We sought the biaxial strain in the (0001) plane at which the density of Ge3N4 (P6_3/m) reaches 5.18 g/cm³ to within 0.01 g/cm³, using PET-OMAD-S calculations in UPET 0.3.1. Runs are available at 0, +0.5, +1 and +1.5 % and at no other settings.

At 0 %, the initial run gave a value of 5.25 g/cm³. The value obtained so far was too high. Since stretching a crystal usually lowers its density, the next run used +1 %, which gave 5.17 g/cm³. With this value inside the tolerance, the search was concluded. An interpolation between the runs indicates that 5.18 g/cm³ itself would be obtained at roughly +0.875 %.